At which biaxial strain in the (001) plane does the density of FeCoNiPt (Pmmm) equal 12.04 g/cm³, within 0.02 g/cm³? PBE calculations in VASP are used to answer this. Runs are available at -1, 0, +1 and +2 % and at no intermediate or further settings.

The first run, at 0 %, gives 12.29 g/cm³. Because stretching a crystal usually lowers its density, a value that is too high indicates which side to search. The next setting was +2 %, and the result was 12.05 g/cm³. This meets the target within the tolerance. The search stops here, with two runs made in total.